**Crystals with the rock-salt structure: matching a target band gap**

The task is to find which of 9 crystals with the rock-salt structure has a band gap of 3.5 eV, within 0.1 eV. The band gap is calculated for one candidate at a time, with PBE0@PBE in GPAW. The geometries were not relaxed in these runs. They had been relaxed with r2SCAN before. Each candidate's mean atomic mass is given in the following table.

\begin{tabular}{lr}
\hline
candidate & mean atomic mass (u) \\
\hline
RbBr & 82.7 \\
MgO & 20.2 \\
BaSe & 108.2 \\
RbI & 106.2 \\
BaTe & 132.5 \\
MgTe & 76.0 \\
SrS & 59.8 \\
LiI & 66.9 \\
SrO & 51.8 \\
\hline
\end{tabular}

Earlier results cover crystals with the rock-salt structure. In them, a smaller band gap usually accompanies a higher mean atomic mass. That trend guides which candidate comes next.

The search starts with LiI. The result is 6.0 eV.

Too high. The next pick is BaSe, whose mean atomic mass is higher, at 108.2 u. The result is 3.5 eV.

This is the crystal sought. The search is complete.